### Which biaxial strain in the (001) plane gives HfTi2CrN4 (Pmmm) the wanted in-plane stress

The aim was to find the biaxial strain in the (001) plane at which the in-plane stress of HfTi2CrN4 (Pmmm) reached 4.9 GPa, within 0.7 GPa. Calculations with MACE-MPA-0 in MACE 0.3.16 were used. Runs were possible only at -2, -1, +1 and +2 %.

A first calculation at −2 % returned −8.5 GPa.

The last value came out too low. As more stretching needs more tensile stress, the appropriate side was clear, and −1 % produced −4.0 GPa.

A linear estimate from the last two runs put the target near +1.0 %. The run at +1 %, the closest setting available, gave 3.7 GPa.

Since the last step had not gone far enough, the search continued to +2 %, which gave 7.1 GPa.

No setting met the tolerance. The target of 4.9 GPa lay between the results for +1 % and +2 %, two neighbouring settings, but neither result came within the tolerance. The closest was +1 %, at 3.7 GPa. A linear interpolation between the two results reached the target at about +1.4 %.

All runs described above are listed below in the order in which they were made.

```
strain (%),in-plane stress (GPa)
-2,-8.5
-1,-4.0
1,3.7
2,7.1
```